# WSiGe (Cm): adjusting share of W replaced by Ta to reach a set lattice parameter a

This search aimed to find the share of W replaced by Ta that brings the lattice parameter a of WSiGe (Cm) to 8.749 Å, within 0.010 Å. All runs used MACE-MPA-0 in MACE 0.3.16. Only the settings 0, 25, 50, 75 and 100 % were available for the runs.

The first run, at 100 %, gave 8.919 Å.
After the first run at the end of the range gave too high a value, the only settings left were on one side of it. We ran 50 % next. The result was 8.795 Å.
A linear estimate from the last two runs gave about 31 %. At 25 %, the nearest available setting, the result was 8.748 Å.
The value was within the tolerance, so we stopped after three runs.